# Finding the biaxial strain in the (001) plane that gives AlAs (rock salt) a chosen in-plane stress

What biaxial strain in the (001) plane brings the in-plane stress of AlAs (rock salt) to −7.100 GPa? We accept anything within 0.600 GPa and find it with LAK calculations in VASP. Keep in mind that runs are possible only at -3, -1.5, +1.5 and +3 %, and at no other setting.

Starting at +1.5 %, we get 2.839 GPa.

The value so far is too high. We know that more stretching needs more tensile stress, so the next setting should be on the side this points to. That is −3 %, and it gives −6.809 GPa.

That is within the tolerance, and the search stops after two runs.